### Screening crystals that contain aluminium for a given Young's modulus

The aim is to find which of 11 crystals that contain aluminium has a Young's modulus of 215 GPa, within 7 GPa. The Young's modulus is calculated for one candidate at a time with PET-OMat-S in UPET.

The table below lists the formation energy of each candidate, taken from earlier calculations.

```
candidate             formation energy (eV/atom)
AlGa3Sb2As2 (Fmm2)                        -0.227
Ti2TaAlC2 (P6_3/mmc)                      -0.781
Al6Ni3PtRu2 (P4/mmm)                      -0.722
TiAlCoMo (Pmmm)                           -0.266
Al2Ni7Ge2 (P-6m2)                         -0.362
AlInSbN (P3m1)                            -0.009
Al2NiRu (Heusler)                         -0.679
AlPt4 (I4/m)                              -0.471
Al8CoNiRh2Ru4 (Cmmm)                      -0.763
Sc3AlSi (Pm-3m)                           -0.133
Al2Se3 (Immm)                             -0.701
```

Among crystals that contain aluminium, a higher formation energy has mostly gone together with a lower Young's modulus in earlier results, and the choice was made accordingly.

The first candidate is Sc3AlSi, with a Young's modulus of 98 GPa. Since the value is too low, the next candidate should have a lower formation energy. Al2NiRu (-0.679 eV/atom) is chosen and gives 218 GPa. Since the result agrees with 215 GPa, this crystal is the one that was looked for.